Among 9 films that contain cadmium, I search for an ionisation energy of 5.872 eV within 0.020 eV, using PBE in Quantum ESPRESSO for one candidate after another. For each candidate, the mean nearest-neighbour distance is available from earlier calculations:

| candidate | crystal structure | film | mean nearest-neighbour distance (Å) |
|---|---|---|---|
| Cd4Se3S(010) | Cm | 6.5 Å | 2.5838 |
| CdHgS2(100) | Pmn2_1 | 8.5 Å | 2.5106 |
| Cd3Se2S(100) | I-4m2 | 4.3 Å | 2.5430 |
| CdS(10-10) | wurtzite | 10.9 Å | 2.5086 |
| Cd5HgS6(010) | Cm | 12.6 Å | 2.5223 |
| Cd2AsCl(11-20) | P3m1 | 4.5 Å | 2.5642 |
| CdTe(10-10) | wurtzite | 4.0 Å | 2.8027 |
| ZnCdTe2(11-20) | R3m | 4.5 Å | 2.6560 |
| MgCd4Te5(100) | Imm2 | 4.7 Å | 2.7773 |

Earlier results for films that contain cadmium show that those with a larger mean nearest-neighbour distance mostly have a lower ionisation energy. I used this to choose among the candidates. Starting with ZnCdTe2(11-20), I obtain an ionisation energy of 5.430 eV. That is too low, so I take a crystal with a smaller mean nearest-neighbour distance next: CdS(10-10), with 2.5086 Å. It gives 5.928 eV. From a straight line through the last two points, the target should lie at a mean nearest-neighbour distance of about 2.5252 Å. Among the remaining crystals, Cd5HgS6(010) at 2.5223 Å is closest. It gives 5.859 eV. So this crystal is the one I was looking for, found after three runs.